The task is to find which of 10 crystals of space group P-6m2 has a maximum zone-centre phonon frequency without LO shift of 306 cm⁻¹, within 30 cm⁻¹. The maximum zone-centre phonon frequency without LO shift is calculated one candidate at a time with r2SCAN+rVV10 in VASP. From earlier calculations, the volume per atom of each candidate is already known:

| candidate | volume per atom (Å³) |
|---|---|
| BP | 16.284 |
| WMoO4 | 11.319 |
| InBPN | 17.354 |
| BN | 8.782 |
| GaInTeSe | 30.006 |
| BSb | 23.262 |
| BAs | 18.568 |
| GaN | 13.161 |
| WSnS4 | 20.142 |
| WMoTe4 | 25.773 |

Among crystals of space group P-6m2, a larger volume per atom has mostly gone with a lower maximum zone-centre phonon frequency without LO shift in earlier results. I used that to guide the choice. For the first run I took BSb, and the result is 733 cm⁻¹. The result is above the target. I therefore moved to a crystal with a larger volume per atom, namely GaInTeSe (30.006 Å³), which gives 282 cm⁻¹. This is close enough to the target of 306 cm⁻¹, so the search ends here, after two runs.